**Finding a crystal with a given minimum direct gap among crystals that contain sulfur**

We have 13 crystals that contain sulfur. We want one with a minimum direct gap of 0.279 eV, give or take 0.050 eV. Each candidate is calculated separately with PBEsol in the unnamed plane-wave code.

The mean atomic mass does not need to be calculated. The table below gives it for every candidate.

| candidate | mean atomic mass (u) |
|---|---|
| CuSbS2 (Pnma) | 62.36 |
| AlCuS2 (I-42d) | 38.66 |
| KNa2SbS4 (I-42m) | 41.88 |
| MgHgS2 (P3m1) | 72.25 |
| MgZn5Se2S4 (P3m1) | 53.12 |
| MgAu2SiSe3S (Cm) | 89.41 |
| PbS2 (Fd-3m) | 90.44 |
| Al2Cu2TeS3 (C2) | 50.60 |
| Zn3HgSe2S2 (P3m1) | 77.35 |
| ZnCd5Se3S3 (P3m1) | 80.04 |
| Ag2S (Pn-3m) | 82.60 |
| ZrHfTi2S8 (Pmm2) | 51.83 |
| InS (Pnnm) | 73.44 |

We can use earlier results for crystals that contain sulfur. In these, a higher mean atomic mass usually comes with a smaller minimum direct gap. So the mean atomic mass helps us choose.

First we calculate ZnCd5Se3S3. The result is 0.560 eV.

The target is lower than this. We move to a crystal with a higher mean atomic mass. That is MgAu2SiSe3S, at 89.41 u. The result is 0.380 eV.

The result is above what we want. We turn to PbS2, which has a higher mean atomic mass of 90.44 u. Its calculation gives 0.297 eV.

That is a match. The crystal meets the target of 0.279 eV, and the search ends after three runs.